The share of Nb replaced by W at which Nb (bcc) reaches the wanted lattice parameter a

Our aim was to tune the share of Nb replaced by W until the lattice parameter a of Nb (bcc) came within 0.0070 Å of 3.2252 Å. All runs were done in MACE with MACE-MPA-0. Only the settings 0, 12.5, 62.5, 75 and 100 % were possible for the runs.

At 0 %, the result is 3.3170 Å. The value from the first run, at the extreme setting, was too high. With only one direction left to go, we moved on to 12.5 %. This run gave 3.2963 Å. A straight line through the last two runs reaches the target at about 55 %. The nearest setting we can use is 62.5 %, and it gives 3.2248 Å. We stopped here, since this result is within the tolerance. In total the search took three runs.